Which biaxial strain in the (001) plane gives InCuAu (Cmcm) the wanted density?

Here I looked for the biaxial strain in the (001) plane that gives InCuAu (Cmcm) a density of 11.56 g/cm³, allowing a deviation of 0.02 g/cm³. All runs used PBE in GPAW. Keep in mind that we can only run the calculations at -2, -1, 0, +1 and +2 %, so the answer has to be one of those settings.

The first run, at +1 %, gives 11.67 g/cm³. The current result is too high, and stretching a crystal usually lowers its density. Putting those two together, the next setting to try was +2 %. It gave 11.57 g/cm³. This result is within the tolerance, which ends the search.